Determination of the biaxial strain in the (001) plane that yields a prescribed density in Sr3HfSnO7 (I4mm)

For Sr3HfSnO7 (I4mm), the biaxial strain in the (001) plane giving a density of 6.22 g/cm³ within 0.01 g/cm³ is searched for, using MACE-MPA-0 as implemented in MACE 0.3.16. The settings considered here are restricted to 0, +0.75, +1.5 and +2.25 %.

The search is begun at 0 %, where 6.28 g/cm³ is found. It is known that stretching a crystal usually lowers its density. With the current value too high, the calculation was therefore repeated at +1.5 %, which yielded 6.15 g/cm³. A straight line through the last two runs reaches the target at about +0.69 %. The nearest available setting, +0.75 %, gives 6.21 g/cm³. The result is therefore sufficiently close to the target of 6.22 g/cm³, and no further runs were needed.